Target: formation energy = −0.51 eV/atom ± 0.03 eV/atom. Candidates: 12 crystals that contain phosphorus. Method: SCAN in GPAW, one candidate per run.

For each candidate, the mean nearest-neighbour distance is available from earlier calculations. The values are these:

```
candidate             mean nearest-neighbour distance (Å)
AlGa3SbP3 (P3m1)                                   2.4037
BP (zinc blende)                                   1.9614
InP (zinc blende)                                  2.5469
GaP (zinc blende)                                  2.3708
NaSrP (half-Heusler)                               3.0453
AlGa2BP4 (P-42m)                                   2.1669
GaBP2 (P3m1)                                       2.0850
AlB3P4 (P-43m)                                     2.0554
ScP (P6_3/mmc)                                     2.6602
TaP (WC type)                                      2.5219
AlP (zinc blende)                                  2.3687
Al2Ga2As3P (P-4m2)                                 2.4270
```

Rule from earlier results, limited to crystals that contain phosphorus: a larger mean nearest-neighbour distance mostly goes with a lower formation energy. This rule guides the choice.

1. AlGa3SbP3 is calculated first. Its formation energy is −0.33 eV/atom.
2. Too high. Next: TaP, with a larger mean nearest-neighbour distance (2.5219 Å). Result: −0.96 eV/atom.
3. A linear estimate gives about 2.4375 Å for the mean nearest-neighbour distance required. Among the candidates not yet calculated, Al2Ga2As3P is closest at 2.4270 Å. Its result is −0.52 eV/atom.

With this result the crystal matches the target of −0.51 eV/atom within the tolerance, and the search stops.